What biaxial strain in the (010) plane brings the in-plane stress of CoNi2PtSi4 (Pm) to 2.4 GPa, within 0.2 GPa? This was settled by calculations with PET-OMat-S, using UPET. No runs can be made at settings other than -2, -1, +1 and +2 %.

At +1 %, the first run gave 1.3 GPa. The run so far gave a value that is too low, and more stretching needs more tensile stress. This points towards +2 %, which was run next and gave 2.5 GPa. This lies within the tolerance, and the search was stopped after two runs.